**Finding the share of Sb replaced by As that gives AlGaIn2Sb4 (Cm) a target density**

The question addressed here is what share of Sb replaced by As gives AlGaIn2Sb4 (Cm) a density of 5.148 g/cm³, to within 0.020 g/cm³. Each step is a calculation with PET-OMAD-S, carried out in UPET 0.3.1. The available settings are limited to 0, 25, 50, 75 and 100 %.

Starting at 0 %, the value obtained is 5.331 g/cm³. The first run used a setting at one end of the available range, and its value was too high. Only settings on one side therefore remain, and the next is 50 %, which gives 5.253 g/cm³. The change was in the right sense but insufficient, so 75 % is tried, with a result of 5.182 g/cm³. Moving further in the same direction, to 100 %, gives 5.096 g/cm³. Neither 75 % nor 100 % gives a result within the tolerance, although 5.148 g/cm³ lies between them. Of the two, 75 % is nearer, with 5.182 g/cm³. A linear estimate between the two results puts the target at about 85 %.